This section determines the pressure at which the mean nearest-neighbour distance of AlCuF4 (Cmmm) reaches 1.8789 Å, within 0.0004 Å, using PBE+D3(BJ) calculations in SIESTA. Runs can be carried out at 0, 0.5, 1 and 2 GPa, and at no other setting.

A first calculation at 0 GPa yields 1.8868 Å. Physical reasoning fixes the next step. The present value is too high, and pressure usually brings the atoms closer together, so the search continues with 1 GPa, giving 1.8829 Å. A straight line through the last two runs reaches the target at about 2.03 GPa. The nearest available setting is 2 GPa, which gives 1.8788 Å. The result therefore matches the target of 1.8789 Å within the tolerance, and no further runs are needed.